The aim is to find, among 9 crystals of four elements, a crystal with a density of 10.4 g/cm³, allowing 0.2 g/cm³. Calculations with PBEsol in VASP are done for one candidate after another.

The known mean atomic mass of each candidate is shown below.

```
candidate,structure,mean atomic mass (u)
WMoS2O2,Cmmm,62.7
Al5AsP2N2,R3m,30.0
LuInRh2Bi,I4mm,140.9
Pt2Ir2WMo3,Pmm2,155.8
NaLaZr2O6,Fm-3m,44.0
NaHf2BiO6,P4/mmm,68.5
KLuSn2O6,P4/mmm,54.7
In8Te3SeS4,Cmm2,94.3
ZnCdSn2As4,I-4,89.4
```

Earlier results for crystals of four elements show that those with a higher mean atomic mass mostly have a higher density. This trend guides the choice among the candidates.

A first calculation on WMoS2O2 yields 7.4 g/cm³. This is too low, so a crystal with a higher mean atomic mass is chosen next: In8Te3SeS4, with a mean atomic mass of 94.3 u. It gives 5.8 g/cm³. The result for In8Te3SeS4 moved away from the target, against the rule of thumb, so the mean atomic mass is evidently not all that matters. The search continues. As the value is too low, the next candidate should have a higher mean atomic mass. For LuInRh2Bi, with 140.9 u, the calculation gives 10.4 g/cm³. This crystal is therefore the one being looked for, and the search stops.